# Finding the share of Ge replaced by Al that gives Ge3Sn (P-4m2) the wanted lattice parameter a

The task is to find out at which share of Ge replaced by Al the lattice parameter a of Ge3Sn (P-4m2) equals 4.174 Å, within 0.001 Å, using calculations with PBEsol in GPAW 26.7.0. For this question, the runs are limited to 0, 4.17, 8.33 and 16.67 %. Other settings cannot be computed here.

For a start, we try 16.67 %, which gives 4.187 Å.

Here is what we know so far: the first run used the end of the range, and its value is too high. The remaining settings all lie on one side of it. Trying 8.33 % next, we get 4.174 Å. That is close enough to the target of 4.174 Å, so the search stops here after two runs.